Finding the share of K replaced by Cs that gives KH (rock salt) a chosen density

Using PET-OMAD-S in UPET 0.3.1, we look for the share of K replaced by Cs that brings the density of KH (rock salt) to 2.6 g/cm³, within 0.1 g/cm³. The runs are restricted to 0, 25, 50, 75 and 100 %. No other settings can be used.

The first run, at 100 %, gives 3.6 g/cm³. The first run used the setting at one end of the range, and its value came out too high. That leaves only the settings on one side, so 50 % is tried next. It gives 2.7 g/cm³. That is within the tolerance, and the search is complete.